Adjusting pressure to reach a target lattice parameter c in HfTiN2 (P4/mmm)

For HfTiN2 (P4/mmm), the question is which pressure gives a lattice parameter c of 4.3484 Å, with a tolerance of 0.0010 Å. The runs use PBEsol in SIESTA. Calculations are available only at 0, 2, 4 and 6 GPa.

A first run at 0 GPa yields 4.3766 Å. The value found up to this point is too high. Pressure usually shortens the lattice parameters, so the search moves to 2 GPa, where the result is 4.3677 Å. Drawing a straight line through the last two results puts the target near 6.3 GPa. The run is made at 6 GPa, the nearest available setting, and gives 4.3479 Å. The result is within the tolerance, and with that the search is complete after three runs.